The biaxial strain in the (0001) plane is varied until the calculated maximum zone-centre phonon frequency without LO shift of GaSe (R3m) comes within 1 cm⁻¹ of 298 cm⁻¹. All runs use PBE+D3(BJ) in VASP. The admissible settings for a run are limited to -2, -1, 0, +1 and +2 %.

A first calculation at 0 % gives a value of 303 cm⁻¹. Since the value is too high and its dependence on the setting is not yet known, a further run is made at +2 %. It gives 295 cm⁻¹. The straight line through the two most recent points crosses the target at about +1.2 %. A run at +1 %, the nearest available setting, gives 299 cm⁻¹. As this is within the tolerance of the target value, no further runs were made. The search required three runs.